Finding the thickness of a film with (100) faces at which TiSiO4 (Cmmm) reaches a target mean nearest-neighbour distance

We want the thickness of a film with (100) faces at which TiSiO4 (Cmmm) has a mean nearest-neighbour distance of 1.7889 Å. A tolerance of 0.0010 Å is allowed. The runs use rigid-ion Morse in LAMMPS. The available settings are 6.3, 9.4, 12.6 and 15.7 Å. No other values can be run.

We start at 6.3 Å. The result is 1.7431 Å. As the first run was made at an end of the range and fell short, there is just one direction left to explore. Trying 9.4 Å gives 1.7857 Å.

The value moved the right way. It is still short of the target. At 12.6 Å, further on, it is 1.7889 Å. This meets the target of 1.7889 Å. The search took three runs.